**The mean nearest-neighbour distance of crystals that contain yttrium and the search for a wanted value**

We seek, among 12 crystals that contain yttrium, a crystal with a mean nearest-neighbour distance of 2.270 Å to within 0.030 Å. Each candidate is calculated in turn with MACE-MPA-0+D3(BJ), using MACE.

The candidates are listed below together with their mean atomic mass, which is known already.

| candidate | mean atomic mass (u) |
|---|---|
| YSc2In3N6 (C2/m) | 50.6 |
| Ba2YGaS5 (Cmc2_1) | 66.0 |
| NaYS2 (R-3m) | 44.0 |
| Y4As2O3 (P-6m2) | 61.5 |
| YAl2CNO (R-3m) | 30.8 |
| Y2Si2O7 (P2_1/m) | 31.5 |
| YGa4N5 (Immm) | 43.8 |
| YScTa2O8 (P2) | 52.0 |
| YAlO3 (R-3) | 32.8 |
| YSc2N3 (C2/m) | 36.8 |
| Y2InN3 (P4/mmm) | 55.8 |
| YScO3 (P3m1) | 36.4 |

For crystals that contain yttrium, earlier results suggest a simple guide: a higher mean atomic mass usually comes with a larger mean nearest-neighbour distance. The choice of candidates follows this rule. Taking YScO3 as the first candidate, we obtain a mean nearest-neighbour distance of 2.161 Å. As the last result is too low, we move to YGa4N5, whose mean atomic mass is higher at 43.8 u, and obtain 2.103 Å. Contrary to the rule of thumb, YGa4N5 takes the result further from the target, which shows that the mean atomic mass is not the only factor at work. We continue the search all the same. Being too low, this points towards a higher mean atomic mass. The candidate YSc2In3N6, with a mean atomic mass of 50.6 u, gives 2.270 Å. YSc2In3N6 meets the target with 2.270 Å, after three runs in all.